Finding the thickness of a film with (110) faces that gives AlP (zinc blende) a chosen minimum direct gap

Here we want to know what thickness of a film with (110) faces brings the minimum direct gap of AlP (zinc blende) to 2.186 eV, within a tolerance of 0.050 eV. Each step is a calculation with HSE06@PBE using GPAW. As a preparation step, all crystal structures were relaxed with PBE. Before you choose, check which settings are available. The calculations exist only for 5.8, 9.7, 13.6 and 17.5 Å.

As a first run, we take 17.5 Å. This gives 2.326 eV. With the first run at the end of the range and its value too high, the settings on one side are all that is left. The run with 9.7 Å gives 2.052 eV. Since the results at 9.7 Å and 17.5 Å fall on either side of the target, 13.6 Å is a sensible next step. It gives 2.186 eV. Here the result matches the target of 2.186 eV within the tolerance, and the search ends.